Finding the biaxial strain in the (001) plane that gives Zr2Ru3MoSi3 (Amm2) a chosen volume per atom

The aim is to find the biaxial strain in the (001) plane at which Zr2Ru3MoSi3 (Amm2) has a volume per atom of 15.10 Å³, within 0.02 Å³. The runs were made with PBEsol in GPAW. Only the settings -0.75, 0, +0.75 and +1.5 % are available for runs.

Starting at 0 %, the calculation gives 14.96 Å³. It is known that stretching a crystal usually gives it more volume. As the value obtained so far is too low, the search moves to +0.75 %, and the result there is 15.09 Å³. This is within the tolerance of the target, so the search ends after two runs.